**Finding a target density among crystals of space group R3m that contain germanium**

Here we search 12 crystals of space group R3m that contain germanium for a density of 3.995 g/cm³, allowing 0.100 g/cm³. The calculations use LDA in CP2K 2026.2 and treat one candidate at a time.

We already know the mean atomic mass of each crystal, and the table gives these values.

| candidate | mean atomic mass (u) |
|---|---|
| Si3GeC6 | 22.90 |
| GeSn4C5 | 60.75 |
| Ga2GeTe4 | 103.21 |
| GeSb2Te3Se | 111.13 |
| ZrGe2SnO6 | 45.12 |
| GeBi2Te3S | 129.35 |
| ScGaGe2Te5 | 99.77 |
| GeSb2Te3S | 104.43 |
| Sc2Ge2Te5 | 97.02 |
| Si12Ge3Sn | 42.10 |
| SiGe | 50.36 |
| GeAs2Te3S | 91.05 |

Earlier results for crystals of space group R3m that contain germanium show that those with a higher mean atomic mass mostly have a higher density. We use this to guide the choice of candidates.

The first candidate is GeBi2Te3S, and its density comes out as 7.477 g/cm³. That lies above the target, so we look for a lower mean atomic mass. The choice is Si12Ge3Sn, whose mean atomic mass is 42.10 u, and the result is 3.381 g/cm³. A linear estimate gives a mean atomic mass of about 55.18 u. Among the remaining candidates, SiGe comes closest at 50.36 u. It gives 4.056 g/cm³. This is close enough to the target, so we have found the crystal in question.